**Choosing one of the crystals that contain arsenic by its Young's modulus**

In this part I wanted to find out which of 14 crystals that contain arsenic has a Young's modulus of 139 GPa, within 4 GPa. I calculated the Young's modulus for one candidate at a time with PET-OMAD-S in UPET 0.3.1. Earlier calculations give the volume per atom for every candidate. I list them below.

```
candidate           volume per atom (Å³)
NiAs2 (Pa-3)                       15.59
Al3GaAs2P2 (Pm)                    21.57
Ga3SbAs2 (Imm2)                    24.50
Ga7Sb3As3P (P1)                    24.56
Ga2In4Sb5As (P3m1)                 31.48
In2CuAsS2 (I-4m2)                  23.11
Al4As2S3 (P-6m2)                   19.53
Al7InSb2As2P4 (Cm)                 23.64
AlIn5As3P3 (P3m1)                  25.90
Ca6As2PI3 (C2/m)                   29.37
ZnSiAs2 (I-42d)                    21.39
LaRu2As2 (I4/mmm)                  18.31
GaIn3SbAs2P (Pm)                   27.52
RbLaAl2As2 (Pm)                    31.82
```

Since earlier results for crystals that contain arsenic show that a larger volume per atom mostly means a lower Young's modulus, I used the volume per atom to decide where to look next.

1. The first candidate I calculated was RbLaAl2As2, and its Young's modulus came out as 37 GPa.
2. Because the result was too low, I looked for a smaller volume per atom and chose Al4As2S3 at 19.53 Å³. I got 45 GPa.
3. This was too low, so I chose a crystal with a smaller volume per atom next: NiAs2, whose volume per atom is 15.59 Å³. It gave 140 GPa.

That meets the target of 139 GPa within the tolerance, so this is the crystal I wanted, found after three runs.